We want the number of layers at which Ga2Te2ICl (P2/m) has a band gap of 1.68 eV, to within 0.01 eV, and we find it with PBE+D3(BJ) calculations in VASP 6.6.1. Runs are possible at 1, 2, 3 and 4 layers, and at no other settings.

A first calculation at 4 layers yields 1.49 eV. The opening run sat at one end of the range of settings, and its value was too low. With only one direction left to explore, we move to 3 layers, which produces 1.51 eV. The result moved toward the target without reaching it. A run further on, at 2 layers, gives 1.62 eV. The step was in the right direction but too short, so we go on to 1 layer and get 1.68 eV. That is close enough, and the search ends.